**Films that contain germanium: search for a crystal with the required ionisation energy**

Which of 11 films that contain germanium has an ionisation energy of 8.152 eV, within 0.100 eV? Candidates were calculated one at a time using PBE+D3 in CP2K. All calculations used structures previously relaxed at the PBEsol level. Earlier calculations had given the following values of band gap for the candidates.

| candidate | crystal structure | film | band gap (eV) |
|---|---|---|---|
| Ge2SiN4(010) | P2_1/m | 7.6 Å | 1.027 |
| Si3GeSn2(11-20) | P3m1 | 8.3 Å, H-capped | 1.232 |
| Cd2Ge2As3P(110) | – | 8 Å, P at the surface | 0.701 |
| MgGeAsP(11-20) | R3m | 4.0 Å | 1.311 |
| Ge7C(010) | Cm | 3.8 Å | 0.663 |
| Ge3N4(0001) | P6_3/m | 4.6 Å | 0.415 |
| GeSnO4(010) | Cmmm | 13.1 Å | 0.972 |
| Cd2Ge2BiAs3(110) | – | 8 Å, Bi at the surface | 0.377 |
| GeO2(0001) | P3_221 | 7.6 Å | 2.681 |
| Cd2Ge2As3N(110) | – | 8 Å, N at the surface | 0.564 |
| SiGe2Sn(010) | Fmm2 | 9.9 Å, H-capped | 0.604 |

The candidates were ordered using a trend found in earlier results for films that contain germanium: those with a larger band gap mostly had a higher ionisation energy. Ge3N4(0001) was calculated first. Its ionisation energy came out at 6.111 eV. To bring the value up, a larger band gap was needed. MgGeAsP(11-20), at 1.311 eV, was calculated and returned 5.659 eV. MgGeAsP(11-20) did not follow the rule of thumb: its result moved away from the target. The band gap alone was therefore not decisive, and further candidates were calculated. Since the value fell short of the target, GeO2(0001) was chosen for its larger band gap of 2.681 eV. The result was 8.164 eV. The result met the target of 8.152 eV within the tolerance, so this was the crystal being sought.